## Looking for the right volume per atom among crystals of four elements

The search here runs through 14 crystals of four elements, looking for a volume per atom of 20.6 Å³ within 0.4 Å³. Each candidate is calculated in turn with PBE+U, using VASP.

Known values of mean atomic mass for all candidates are collected below.

```
candidate             mean atomic mass (u)
TlFeOF3 (P2_1)                          56
Li8Nd5Eu2Ge10 (Cmmm)                    72
LiFeSi2O6 (C2/c)                        21
Mg3VRhO6 (R-3c)                         29
CsMnFeO4 (Cm)                           44
GdMn6GaGe5 (P6mm)                       71
Sr2NiAsO6 (Fm-3m)                       40
K2NaCr8O17 (Cm)                         28
SrV2Cr2O8 (P1)                          32
La3Cr5SiO14 (P3)                        40
EuAlAu3Ge6 (R-3c)                      110
KMnCoO4 (Pmmn)                          31
LiCrCu2F7 (C2/c)                        29
Rb2ZrMn3F12 (R-3m)                      36
```

For crystals of four elements, earlier calculations suggest that the volume per atom is mostly larger when the mean atomic mass is higher. The choice of candidates follows that trend. A calculation for Sr2NiAsO6 opens the search and yields 12.0 Å³. Below the target, then. Next in line is EuAlAu3Ge6, chosen for its higher mean atomic mass of 110 u, and it gives 20.5 Å³. Finally, EuAlAu3Ge6 hits the mark with 20.5 Å³, and no further runs are needed.